Which of 8 films that contain magnesium has an ionisation energy of 9.11 eV, within 0.04 eV? We calculate the ionisation energy one candidate at a time with HSE06@PBE in GPAW 26.7.0. A relaxation with PBEsol provides the crystal structures for these calculations. The following table collects the band gap of the candidates from earlier calculations.

```
candidate         crystal structure                     film  band gap (eV)
MgZn2Te3(11-20)                P3m1                    4.4 Å           3.33
Mg3HgTe3S(11-20)               P3m1                    6.7 Å           2.63
Sr2MgH5I(10-10)                   –    9 Å, I at the surface           3.02
MgZnHgTe3(11-20)               P3m1                    9.0 Å           2.20
MgSiN2(11-20)                  P3m1                    7.7 Å           3.04
KMgAs(11-20)                 P6_3mc                    6.7 Å           1.35
MgSiO3(100)                    C2/m                   18.5 Å           6.42
Mg4CdO5(10-10)                    –  14 Å, Cd at the surface           2.89
```

The choice follows a trend from earlier results for films that contain magnesium: where the band gap is larger, the ionisation energy is mostly higher. We start with Mg4CdO5(10-10), which gives 6.64 eV. The last value lies below the target, so the next candidate needs a larger band gap. We choose MgSiO3(100) (6.42 eV), which gives 9.10 eV. This is the crystal in question, and the search ends after two runs.